### Band gap of crystals that contain magnesium: search for a target value

The search looks among 13 crystals that contain magnesium for one with a band gap of 7.06 eV, within 0.30 eV. Candidates are calculated one by one with r2SCAN in VASP 6.6.1. Before these calculations, all structures had been relaxed with PBEsol.

For each candidate, the mean atomic mass is known in advance:

| candidate | structure | mean atomic mass (u) |
|---|---|---|
| MgZnAl3GaO8 | R3m | 26 |
| Mg4GeBr4 | P-43m | 54 |
| MgSi2GeP4 | I-4 | 35 |
| MgSiO3 | R-3 | 20 |
| Mg3Hg2SeS4 | R3m | 68 |
| Mg2Cd2TeSeS2 | Pm | 68 |
| Mg2CdO3 | Immm | 35 |
| La2MgNi2 | P4/mbm | 84 |
| MgHg2Te2Se | Imm2 | 127 |
| BaMgZrHfO6 | Pmmm | 53 |
| NaMgF3 | cubic perovskite | 21 |
| MgCuO2 | R-3m | 30 |
| MgZnCd2Hg2O6 | Cm | 68 |

For crystals that contain magnesium, earlier results link the mean atomic mass to the band gap: where the mean atomic mass is higher, the band gap is mostly smaller. The choice of candidates follows this.

MgCuO2 comes first and gives a band gap of 0.00 eV. The target lies above this value, so MgSiO3, at a lower mean atomic mass of 20 u, is calculated next: 6.95 eV. This crystal satisfies the target, and no further candidates are needed.